## Screening crystals that contain lanthanum for a target Young's modulus

Out of 13 crystals that contain lanthanum, I want one whose Young's modulus comes to 59 GPa within 4 GPa. The calculations use PBEsol in the unnamed plane-wave code, and I do them for one candidate at a time. From earlier calculations I already have the volume per atom of every candidate. They are listed here.

| candidate | volume per atom (Å³) |
|---|---|
| LaMg2 (cubic Laves) | 27.273 |
| La2Mg17 (R-3m) | 24.320 |
| La2CuAu (P4/mmm) | 24.327 |
| La2BrCl5 (Pm) | 26.530 |
| ThLa3Zn2 (Fmm2) | 26.541 |
| LaGa3Pt (I4mm) | 19.612 |
| LaYNb2O8 (C2) | 12.824 |
| LaNbSe4 (C2/c) | 25.714 |
| La2Al3In (Pmm2) | 24.296 |
| KLaMoO4 (P4/nmm) | 14.493 |
| LaLuSc2O6 (R3) | 12.829 |
| SrCa2La (P4/mmm) | 40.881 |
| LaGaRu (P4/nmm) | 22.075 |

Earlier results for crystals that contain lanthanum show that those with a larger volume per atom mostly have a lower Young's modulus. This relation guides the choice among the candidates. I began with LaMg2. Its Young's modulus comes out as 48 GPa. The value lies below the target, which points to a smaller volume per atom. The next candidate is La2BrCl5, with 26.530 Å³, and it yields 47 GPa. With La2BrCl5 the result moved away from the target. So volume per atom alone does not settle it, and I continue. Since the result is below the target, I picked a crystal with a smaller volume per atom: La2CuAu, at 24.327 Å³. It gives 53 GPa. A straight line through the last two points gives a target volume per atom of roughly 22.124 Å³. Among those left, LaGaRu is closest at 22.075 Å³, and its result is 60 GPa. That is within tolerance of the target, so this is the crystal the search was for.